A target band gap among crystals of space group P4mm

Among 10 crystals of space group P4mm, we look for one with a band gap of 1.6 eV, within 0.1 eV. The band gap is calculated for one candidate at a time with PBE in GPAW 26.7.0. The atomic positions and cell shapes come from an earlier relaxation with LDA, a different method from the one used for the values themselves.

We already know the mean atomic mass of all candidates. The table lists it.

```
candidate   mean atomic mass (u)
Y6GaPbBC                    83.3
NaTi2BiO6                   42.4
CsBiO2                      93.5
HfTiPb2O6                   73.7
Mn2Al2GePb                  73.9
TaNbW2CN3                   86.9
AgBiO2                      87.2
TiSnPb2O6                   67.7
CsLaO2                      76.0
ZrRu2MoN2                   69.6
```

The choice of candidates is guided by what earlier results show for crystals of space group P4mm: a higher mean atomic mass usually comes with a smaller band gap.

The calculation for CsBiO2, the first candidate, gives 1.1 eV.

Since the value falls short, the search moves to AgBiO2, whose mean atomic mass of 87.2 u is lower. It gives 0.0 eV.

The rule of thumb does not hold for AgBiO2, whose result moved away from the target. Other things besides the mean atomic mass matter, so the search continues. Since the value falls short, the search moves to TiSnPb2O6, whose mean atomic mass of 67.7 u is lower. It gives 1.7 eV.

With this, the target of 1.6 eV is met within the tolerance, and the search among the crystals is over.